The biaxial strain in the (0001) plane at which MoSeS (R3m) reaches the target volume per atom

The task is to determine the biaxial strain in the (0001) plane that brings the volume per atom of MoSeS (R3m) to 19.22 Å³ ± 0.04 Å³, by calculations with rev-vdW-DF2 in Quantum ESPRESSO. Runs can be performed at -1.5, -0.75, 0, +0.75 and +1.5 % and at no other settings.

Run one is made at 0 % and gives 19.13 Å³. The current result is too low, and stretching a crystal usually gives it more volume. This points to +1.5 % as the next setting. The run there gives 19.52 Å³.

The results at 0 % and +1.5 % bracket the target, so the next run is at +0.75 %, between them. It yields 19.33 Å³. No available setting reaches the target of 19.22 Å³ within the tolerance. It lies between the results for the neighbouring settings 0 % and +0.75 %. The closer of these is 0 %, which gives 19.13 Å³. By linear interpolation, the target would be reached at about +0.34 %.